# Selection from crystals of space group Pmm2 by mean nearest-neighbour distance

One candidate at a time, the mean nearest-neighbour distance of 12 crystals of space group Pmm2 is calculated with PBEsol in VASP until one comes to 2.432 Å, within 0.020 Å.

Each candidate's mean atomic mass is available in advance, as listed here.

| candidate | mean atomic mass (u) |
|---|---|
| HfW3C2N2 | 97.8 |
| Al2GaInSb2As2 | 79.0 |
| Al5InAs4P2 | 50.9 |
| LiBTeS | 44.4 |
| MnCoNi5Pd | 64.2 |
| Y3SiGeF | 64.4 |
| Ga2Sb2P3Cl3 | 58.2 |
| InAgAu2 | 154.2 |
| Al4NiRh2Ir | 70.6 |
| Zn3Pt3Bi2 | 149.9 |
| Cu5AgSn2 | 82.9 |
| Ti2PdPt | 99.3 |

The choice follows a trend seen in earlier results for crystals of space group Pmm2: where the mean atomic mass is higher, the mean nearest-neighbour distance is mostly larger.

Starting with MnCoNi5Pd gives a mean nearest-neighbour distance of 2.479 Å. The result exceeds the target. Next is a crystal with a lower mean atomic mass, Al5InAs4P2 (50.9 u), which gives 2.437 Å. This is the crystal sought, and the search ends.